Which of 12 crystals that contain silicon has an elastic constant C12 of 77.9 GPa, within 5.0 GPa? We calculate the elastic constant C12 one candidate at a time with SevenNet-l3i5 in SevenNet. The volume per atom of each candidate is known from earlier calculations, as listed below.

```
candidate	structure	volume per atom (Å³)
SiGe	wurtzite	21.921
NiIrSi4	R-3m	14.614
NbSi7C8	P3m1	10.924
Ca6SiGeO2	P4/mmm	21.167
MgZnAgSi	F-43m	16.907
CdNi2Si	P6_3/mmc	14.004
MgCo6Si6	P6/mmm	11.977
RuMoSi	half-Heusler	16.082
BaMg4Si3	P4/mmm	23.047
MgZnSiGeP4	I-4	20.984
FeRhSi	P-62m	13.575
CoCuSi2As2	R3m	15.197
```

Among crystals that contain silicon, a larger volume per atom has mostly gone with a lower elastic constant C12 in earlier results, and this guides the search.

The calculation begins with NbSi7C8 and yields 139.6 GPa.

The result exceeds the target. Next is RuMoSi, with a larger volume per atom of 16.082 Å³, which yields 198.7 GPa.

Against the rule of thumb, the value for RuMoSi moved away from the target. The volume per atom is therefore only a partial guide, and the search proceeds. Since the value lies above the target, we turn to SiGe, whose volume per atom is larger at 21.921 Å³. It gives 49.9 GPa.

Joining the last two results by a straight line gives a volume per atom of about 20.822 Å³ for the target. MgZnSiGeP4, with 20.984 Å³, is nearest and gives 56.8 GPa.

The linear estimate is a volume per atom of about 18.119 Å³. MgZnAgSi, whose volume per atom is 16.907 Å³, comes nearest and gives 76.9 GPa.

The search stops here: this is the crystal sought.